Among 12 crystals that contain nitrogen, which one has a Debye temperature of 709.57 K, within 10.00 K? We calculate the Debye temperature one candidate at a time with r2SCAN+D3(BJ) in the unnamed plane-wave code.

Each candidate's volume per atom is already known from earlier calculations, and the table below lists them:

```
candidate,volume per atom (Å³)
Al2Ga3InN6 (C2/m),9.497
AlGa2N3 (Cmc2_1),10.946
YSc2InN4 (I4/mmm),12.457
ScGa2N3 (Cm),12.242
Sc4C3N (Pm-3m),12.283
YScGaN3 (P3m1),11.630
TiNbCN (P4/mmm),10.325
Sc4CN3 (Pm-3m),11.573
MgGeN2 (P3m1),11.786
Sc3In2N5 (I4/mmm),11.760
Al3Ga2InN6 (P31m),11.409
AlGaInN3 (Cc),12.123
```

Earlier results for crystals that contain nitrogen show that a larger volume per atom mostly goes with a lower Debye temperature, and we use that to pick the next candidate.

The first candidate is Al2Ga3InN6, with a Debye temperature of 739.50 K. The result is too high, so a crystal with a larger volume per atom comes next: TiNbCN, with a volume per atom of 10.325 Å³. It gives 855.32 K. For TiNbCN the rule of thumb fails, and the result drifts away from the target. So the volume per atom isn't everything, and we carry on. We're above the target, so we pick Sc4CN3, whose volume per atom of 11.573 Å³ is larger. That gives 859.20 K. The result for Sc4CN3 moved away from the target, against the rule of thumb, so the volume per atom isn't the whole story. Still, the search goes on. We're above the target, so we pick YSc2InN4, whose volume per atom of 12.457 Å³ is larger. That gives 671.88 K. Drawing a straight line through the last two points, the target should sit near a volume per atom of 12.279 Å³. The closest remaining candidate is Sc4C3N, at 12.283 Å³, which gives 707.92 K. The result for Sc4C3N is 707.92 K, close enough to 709.57 K, and that took five runs in total.